The task is to determine the strain along [1-100] under uniaxial stress that brings the volume per atom of MnCo2 (CdI2 type) to 9.716 Å³ within 0.007 Å³. All runs use LDA in CP2K. Only the settings -1, 0, +1 and +2 % can be run.

The search starts at 0 %, which gives 9.759 Å³. Stretching a crystal usually gives it more volume. With the value too high, this points to -1 % as the next setting. Result: 9.713 Å³. This satisfies the tolerance, so no further runs are needed. Total: two runs.